At which pressure does the mean nearest-neighbour distance of ScAl2 (cubic Laves) reach 2.81 Å, within 0.01 Å? PBE calculations in Quantum ESPRESSO answer this. Runs can be done only at 0, 2.5, 5 and 10 GPa.

Starting point: 0 GPa, giving 2.83 Å.

The current result is too high. Because pressure usually brings the atoms closer together, the step goes to 2.5 GPa. It gives 2.81 Å.

That meets the target 2.81 Å within the tolerance. Search complete after two runs.